The search covers 9 crystals of four elements and looks for a formation energy of -0.57 eV/atom ± 0.10 eV/atom. Each candidate gets its own r2SCAN calculation in the unnamed code. For every candidate, the mean atomic mass is known in advance:

| candidate | structure | mean atomic mass (u) |
|---|---|---|
| NbVCO | P3m1 | 42.96 |
| Pb6Te3Se2S | Pmm2 | 151.33 |
| AlGaIn2Se4 | I-42m | 80.28 |
| KLaHf2O6 | Fm-3m | 63.10 |
| YInPt2Sb | P4/nmm | 143.13 |
| MgZnSnO3 | P3m1 | 42.73 |
| CdHgSn2S4 | P3m1 | 84.83 |
| NaMg2Ta3O10 | P4/mmm | 48.40 |
| CaCoNiSn2 | I-4m2 | 79.02 |

For crystals of four elements, earlier results link a higher mean atomic mass to a higher formation energy in most cases. The search uses this to pick candidates.

The first calculation treats NaMg2Ta3O10 and yields -2.71 eV/atom. The result stays under the target. The next candidate, Pb6Te3Se2S, has a higher mean atomic mass (151.33 u) and gives -0.57 eV/atom. The result matches the target of -0.57 eV/atom within the tolerance. This is the crystal the search looks for.